Which biaxial strain in the (001) plane brings the Fermi velocity of HfVCN (P4/mmm) to 4.32 ×10⁵ m/s within 0.04 ×10⁵ m/s? Runs with PBE in VASP answer this. The available settings are -2, -1, 0, +1 and +2 %. No other settings can be run.

We start at 0 %. The result is 4.18 ×10⁵ m/s. This is too low. One run does not show which way to go, so we try -1 %. It gives 4.33 ×10⁵ m/s. This lies within the tolerance of the target. The search took two runs. An interpolation between runs puts exactly 4.32 ×10⁵ m/s at about -0.93 %.